We seek the pressure at which IrO2 (rutile) attains a basal-plane product of resistivity and mean free path of 10.554 ×10⁻¹⁶ Ω m², within 0.008 ×10⁻¹⁶ Ω m², using PBEsol calculations in VASP 6.6.1. Calculations are, however, available only at 0, 2, 4 and 8 GPa, so the answer must be drawn from these settings alone.

The calculation at 0 GPa returns 10.656 ×10⁻¹⁶ Ω m².

At the extreme setting tried first, the value came out too high. This leaves only the settings on one side of it, and of these 2 GPa is the next to be tried, yielding 10.575 ×10⁻¹⁶ Ω m².

The direction was correct and the distance insufficient. A run at 4 GPa, further along, gives 10.554 ×10⁻¹⁶ Ω m².

This falls within the tolerance, and the search concludes after three runs.